The question addressed here is at which strain along [010] under uniaxial stress the band gap of Al8Sb4As3P (C2) comes to 1.647 eV within 0.010 eV. Calculations with mBJ+SOC in VASP 6.6.1 provide the answer. The calculations start from structures that had already been relaxed with r2SCAN. Calculations are available only at the settings -1.5, -0.75, 0, +0.75 and +1.5 %.

The search begins at -1.5 %, where the result is 1.622 eV. The value from the first run, made at the end of the available range, is too low. The search accordingly moves to the settings that remain on one side, beginning with 0 %, which gives 1.717 eV.

Since the results at -1.5 % and 0 % bracket the target, -0.75 % is chosen next. The run gives 1.680 eV. The search concludes without success. The target of 1.647 eV lies between the values for the adjacent settings -1.5 % and -0.75 %, and both miss it by more than the tolerance. The closer value, 1.622 eV, belongs to -1.5 %. A linear estimate puts the required setting at about -1.18 %.

The following table gives all runs in the order in which they were carried out.

```
strain (%)	band gap (eV)
-1.5	1.622
0	1.717
-0.75	1.680
```